Share of Zn replaced by In needed for a chosen maximum gap near the Fermi level in BaZn2O3 (Immm)

At which share of Zn replaced by In does the maximum gap near the Fermi level of BaZn2O3 (Immm) reach 1.481 eV, within 0.030 eV? We answer this with r2SCAN+D3(BJ) calculations in the unnamed code. We can only run the calculations at 0, 5.56, 10 and 25 %.

At 5.56 %, the first run gives 1.939 eV. The value is too high, but the direction is not yet known. A second run at 0 % gives 2.142 eV.

A straight line through the last two points gives about 18.1 %. The nearest available setting is 25 %. It yields 1.464 eV. That matches 1.481 eV within the tolerance, and the search is done.